**Selecting a crystal from crystals that contain germanium by its mean nearest-neighbour distance**

In this section I try to find which of 12 crystals that contain germanium has a mean nearest-neighbour distance of 2.4834 Å to within 0.0200 Å, calculating the mean nearest-neighbour distance of one candidate after another with r2SCAN in the unnamed code.

The table below lists the known mean atomic mass of all the candidates.

\begin{tabular}{lrr}
\hline
candidate & structure & mean atomic mass (u) \\
\hline
ZrSiGe2O6 & Pmm2 & 36 \\
Ni2Pd2SiGe3 & Pm & 72 \\
Ge3Sn4C & P-43m & 88 \\
Si3Ge3Sn2 & Pc & 67 \\
Ru2Ge3 & I4/mmm & 84 \\
Cs2GeF6 & Fm-3m & 50 \\
Zn2SiGeSb4 & I-4 & 90 \\
NiPtSiGe & P2\_1 & 89 \\
TaWGe & P4/nmm & 146 \\
ZrGeO3 & cubic perovskite & 42 \\
CoNi3Si2Ge2 & Pm & 55 \\
NbNiGe & P6\_3mc & 75 \\
\hline
\end{tabular}

Among crystals that contain germanium, previous results suggest that when the mean atomic mass is higher, the mean nearest-neighbour distance is mostly larger too, so this relation was used to select candidates.

The first calculation was done for ZrSiGe2O6, and the result is 1.8465 Å. Because the last result is too low, TaWGe was taken next, as its mean atomic mass of 146 u is higher, and the calculation gives 2.6355 Å. The result is too high, which points to a lower mean atomic mass. The next candidate is therefore Zn2SiGeSb4, with a mean atomic mass of 90 u, and it gives 2.6136 Å. The value is above the target, so the search moves to a candidate with a lower mean atomic mass. This is Ni2Pd2SiGe3, whose mean atomic mass is 72 u, and it gives 2.3790 Å. From a linear estimate based on the last two results, the target lies at a mean atomic mass of about 80 u. I therefore chose Ru2Ge3, the nearest remaining candidate with 84 u, which gives 2.5910 Å. A straight line through the last two results puts the target at a mean atomic mass of about 78 u. Of the remaining candidates, NbNiGe comes closest with 75 u, and it gives 2.4705 Å. This is close enough to the target of 2.4834 Å, so this crystal is the one that was sought, found after six runs.